I look for a surface energy of 0.584 J/m², within 0.040 J/m², among 11 films with (11-20) faces that contain lanthanum. The calculations are done with PET-MAD-S 1.6 in UPET, one crystal at a time.

I start from the mean nearest-neighbour distance of the candidates, which is known from earlier calculations:

```json
[
  {"candidate": "LaHg2(11-20)", "crystal structure": "P6/mmm", "film": "5.0 Å", "mean nearest-neighbour distance (Å)": 3.264},
  {"candidate": "LaCoO3(11-20)", "crystal structure": "R-3c", "film": "10.8 Å", "mean nearest-neighbour distance (Å)": 1.980},
  {"candidate": "LaNi2Si(11-20)", "crystal structure": "R-3m", "film": "4.0 Å", "mean nearest-neighbour distance (Å)": 2.421},
  {"candidate": "LaZnAgAs2(11-20)", "crystal structure": "P3m1", "film": "8.6 Å", "mean nearest-neighbour distance (Å)": 2.611},
  {"candidate": "LaAl2Ge2(11-20)", "crystal structure": "P-3m1", "film": "6.4 Å", "mean nearest-neighbour distance (Å)": 2.630},
  {"candidate": "SrLa(11-20)", "crystal structure": "WC type", "film": "5.8 Å", "mean nearest-neighbour distance (Å)": 3.706},
  {"candidate": "La2Au2SnAs(11-20)", "crystal structure": "P-6m2", "film": "4.7 Å", "mean nearest-neighbour distance (Å)": 2.826},
  {"candidate": "Li3LaSbP(11-20)", "crystal structure": "P3m1", "film": "8.9 Å", "mean nearest-neighbour distance (Å)": 2.618},
  {"candidate": "LaAlO3(11-20)", "crystal structure": "R-3c", "film": "8.1 Å", "mean nearest-neighbour distance (Å)": 1.961},
  {"candidate": "LaAlSi2(11-20)", "crystal structure": "P-3m1", "film": "10.4 Å", "mean nearest-neighbour distance (Å)": 2.611},
  {"candidate": "La2Se2S(11-20)", "crystal structure": "P-6m2", "film": "4.6 Å", "mean nearest-neighbour distance (Å)": 2.810}
]
```

For films with (11-20) faces that contain lanthanum, I know from earlier results that the surface energy mostly falls as the mean nearest-neighbour distance rises. Where I need a lower surface energy, I pick a candidate whose mean nearest-neighbour distance is larger.

1. I start with LaHg2(11-20), whose surface energy comes out at 0.730 J/m².
2. Since the value lies above the target, I choose a crystal with a larger mean nearest-neighbour distance. This is SrLa(11-20) (3.706 Å), which gives 0.567 J/m².

The result lies within the tolerance of the target, which makes this the crystal I wanted.